For GaBPN (P-6m2), the maximum zone-centre phonon frequency without LO shift is to be brought to 928 cm⁻¹, within 4 cm⁻¹, by varying the biaxial strain in the (0001) plane. Calculations with PBE+D3(BJ) in VASP 6.6.1 supply the values. Results can be obtained at -1, -0.5, 0, +0.5 and +1 %, but not at intermediate settings.

The first run, at 0 %, gives 965 cm⁻¹. The result lies above the target. To learn which way to move, a second run is made at +0.5 %. It gives 947 cm⁻¹. By a linear estimate from the two most recent runs, the target lies at about +1.03 %. At +1 %, the nearest available setting, the result is 929 cm⁻¹. This is within the tolerance, and the search ends.